Determination of the biaxial strain in the (010) plane yielding a specified mean nearest-neighbour distance for GePb4C3 (Amm2)

A mean nearest-neighbour distance of 2.3535 Å, within 0.0010 Å, was sought for GePb4C3 (Amm2) by varying the biaxial strain in the (010) plane. All runs were performed with PET-MAD-S 1.6 in UPET. The settings available for the runs are limited to -3, -2, -1 and 0 %.

The calculation at -1 %, the first of the series, gave 2.3617 Å. The result up to this point was too high. This, together with the fact that stretching a crystal usually moves its atoms apart, led to -2 % being calculated next, and 2.3533 Å was obtained. As this falls within the tolerance, no further settings were examined. By interpolation between the runs, a value of exactly 2.3535 Å would be reached at about -1.98 %.